Screening crystals of three elements for a wanted value of elastic constant C13

Question: which of these 8 crystals of three elements reaches an elastic constant C13 of 30.08 GPa, within 1.00 GPa? I answer it by calculating candidates one by one with LDA in GPAW 26.7.0. I start from the volumes per atom found in earlier calculations, listed here for each candidate.

```
candidate  structure  volume per atom (Å³)
RbScSe2         R-3m                25.579
Al2CoCu       P4/mmm                11.711
AlGa2As3        P3m1                22.342
BaLiBi      P6_3/mmc                31.181
KAuCl4        I4/mcm                25.809
KLaO2           R-3m                17.535
Al2SbAs        P-4m2                25.255
BPSe4            I-4                21.424
```

Earlier results for crystals of three elements show that those with a larger volume per atom mostly have a lower elastic constant C13. I use this to choose the next candidate.

I start with KLaO2, whose elastic constant C13 comes out as 39.95 GPa.

The value is too high, so the next candidate is BPSe4, with a larger volume per atom of 21.424 Å³. It yields 34.09 GPa.

I draw a straight line through the last two results. It meets the target at a volume per atom near 24.085 Å³, so I take Al2SbAs, with 25.255 Å³, and get 48.96 GPa.

The result for Al2SbAs moved away from the target, against the rule of thumb. So the volume per atom is not all that counts, and I continue the search. To bring the value down I need a larger volume per atom, so I calculate RbScSe2 (25.579 Å³) and find 30.06 GPa.

That is within tolerance: 30.06 GPa for RbScSe2. I made four runs to get here.